Which biaxial strain in the (010) plane brings the in-plane stress of V2WMoS8 (Pmm2) to -3.83 GPa, within 0.80 GPa, was established by successive PBE+D3(BJ) calculations with GPAW. Calculations are available only at -3, -1.5, +1.5 and +3 %, so the search is confined to these settings.

The first calculation, at +3 %, gives 6.69 GPa. Because more stretching needs more tensile stress, a result that is too high points to the side of the range where -1.5 % lies, and the run at that setting gave -3.99 GPa. That result falls within the tolerance, which brought the search to an end. By interpolation, the value would equal -3.83 GPa precisely at approximately -1.43 %.